Goal for In3AsP2 (P3m1): find the biaxial strain in the (0001) plane that gives a strain normal to the plane of 0.7 %, to within 0.1 %. Runs are done in tblite at the GFN1-xTB level. We can set up runs at -2, -1, +1 and +2 % and at no other setting.

Starting at -2 %, the calculation gives 1.5 %.

Current value too high. As a crystal that is stretched in a plane usually gets thinner across it, -1 % is the setting to try now. It gives 0.7 %.

This meets the target of 0.7 %. Search ends.